# The search for a given estimated Vickers hardness among crystals that contain indium

Calculations with PBEsol in the unnamed code are used to find, among 13 crystals that contain indium, a crystal with an estimated Vickers hardness of 8.3 GPa, within 0.4 GPa. The candidates are treated one at a time.

The bulk modulus of each candidate is known from earlier calculations and is listed in the following table.

```
candidate          bulk modulus (GPa)
InAlSb2 (R3m)                      48
Ga2InSb3 (I-4m2)                   48
AlGaInP3 (Imm2)                    79
AlGaIn2AsP3 (Cm)                   72
AlInBP3 (Cm)                       95
Al2GaIn3N6 (P31m)                 159
Ga3In2AsN4 (P1)                   133
AlGaInN3 (Cm)                     172
Ga2InN3 (P6_3mc)                  164
Al2Ga3InSb6 (Cm)                   50
AlGa2In2Sb5 (R3m)                  47
Al5InP6 (C222)                     83
Ga3InN4 (P3m1)                    170
```

Among crystals that contain indium, a higher bulk modulus has generally been found to accompany a higher estimated Vickers hardness in earlier results. The selection of candidates is guided accordingly. For Ga2InN3, the first crystal considered, the estimated Vickers hardness comes out as 12.2 GPa. To lower the result, a candidate with a lower bulk modulus is selected, namely AlInBP3 (95 GPa). It yields 8.1 GPa. The deviation from the target lies within the tolerance. This crystal is accordingly the one sought, found after two runs.